# Searching crystals of four elements for a crystal with the elastic constant C12 I need

The aim is to find, among 11 crystals of four elements, a crystal whose elastic constant C12 is 165.33 GPa to within 3.00 GPa. Each candidate is calculated in turn with PET-MAD-S 1.6+D3(BJ) using UPET. The candidates and their mean nearest-neighbour distances, as obtained in earlier calculations, are as follows:

| candidate | structure | mean nearest-neighbour distance (Å) |
|---|---|---|
| AlCd2AgS4 | I-42m | 2.36 |
| InBAsN | P-6m2 | 2.00 |
| AlGa3TlAs5 | R3m | 2.47 |
| LuAgPF | R3m | 2.40 |
| BaLiTeF | P4/nmm | 2.71 |
| HfGeSeS3 | P3m1 | 2.50 |
| GaIn2As2N | I-4m2 | 2.33 |
| Ga8Te2Se5S | P3m1 | 2.46 |
| GaInTeSe | P-6m2 | 2.60 |
| Ga2In2SeS3 | P3m1 | 2.46 |
| Al3GaAs3P | R3m | 2.41 |

Among crystals of four elements, earlier results indicate that a larger mean nearest-neighbour distance usually goes with a lower elastic constant C12. That trend is used to guide the search. The first candidate is Ga2In2SeS3, and its elastic constant C12 comes out at 30.17 GPa. As the result lies below the target, the search continues with InBAsN, where the mean nearest-neighbour distance is smaller at 2.00 Å, and obtains 166.09 GPa. This crystal fits the requirement, so no further candidates need to be checked.